## Searching crystals that contain aluminium for a target effective electron mass

The search covers 10 crystals that contain aluminium. The goal is an effective electron mass of 0.155 mₑ, within 0.030 mₑ. One by one, candidates get an r2SCAN calculation in GPAW 26.7.0.

For each candidate, the minimum direct gap comes from earlier calculations. They are listed here.

| candidate | minimum direct gap (eV) |
|---|---|
| AlGa2SbP2 (I-4m2) | 0.92 |
| Sc3Al2InN6 (Pmm2) | 1.44 |
| Al2TeS2 (I4_1md) | 3.28 |
| Sc2AlBiO6 (R3) | 3.15 |
| AlInHgTe2S2 (C2) | 1.20 |
| ScAlIn2O6 (R3) | 3.23 |
| Al2B3As5 (C2) | 1.94 |
| AlH3 (R-3c) | 3.19 |
| LuNb2AlO8 (Cm) | 3.78 |
| ScAlIn2N4 (Cm) | 1.83 |

Among crystals that contain aluminium, a larger minimum direct gap mostly goes with a larger effective electron mass, according to earlier results. The search uses this to pick the next candidate.

We start with Al2B3As5. The result is 0.349 mₑ. The result is above the target. We turn to a crystal with a smaller minimum direct gap: Sc3Al2InN6, at 1.44 eV. Its result is 0.452 mₑ. This goes the wrong way. Sc3Al2InN6 did not follow the trend, which shows that the minimum direct gap alone does not decide. We continue. To bring the value down, we need a smaller minimum direct gap. AlGa2SbP2 has 0.92 eV and gives 0.142 mₑ. The result is within the tolerance of the target value. This crystal is the answer.